The biaxial strain in its plane at which Bi2Te3 (single layer) reaches a target ionisation energy

For Bi2Te3 (single layer), the biaxial strain in its plane is to be found at which the ionisation energy comes to 5.207 eV ± 0.006 eV. Each setting is calculated with PBE in GPAW 26.7.0 with local orbitals. The geometries come from a prior relaxation with PBEsol, a method other than the one used for the properties. We can perform runs at -1, -0.5, 0, +0.5 and +1 %, but at no other settings.

Run 1 is made at -1 %. It gives 5.106 eV. At the outer end of the range, the first run fell short of the target. This leaves one direction open, and the protocol continues with 0 %. The value obtained there is 5.175 eV. Assuming a straight-line dependence through the last two runs, the target would be met at about +0.46 %. At +0.5 %, the nearest available setting, the result is 5.204 eV. With this the target of 5.207 eV is met within the tolerance, and the search is complete.